### What pressure gives KBe2BO3F2 (R32) the minimum direct gap we are after

We set out to find which pressure gives KBe2BO3F2 (R32) a minimum direct gap of 9.15 eV, within 0.09 eV, by calculating with r2SCAN in VASP. Any answer has to come from a short list, since runs are available at 0, 5, 10, 15 and 20 GPa and nowhere in between.

The first run, at 20 GPa, gives 9.59 eV. The search began at an extreme setting, and the result came out too high. That leaves settings on one side only. Trying 15 GPa next gives 9.41 eV. On a straight line through the last two points, the target falls at about 7.8 GPa. The closest setting we can use is 10 GPa, and it yields 8.94 eV. The search ends without a match. The target of 9.15 eV lies between the results for 10 GPa and 15 GPa, which are neighbouring settings, but neither comes within the tolerance. The closer of the two is 10 GPa, at 8.94 eV, and a straight line between the two results would reach the target at about 12.2 GPa.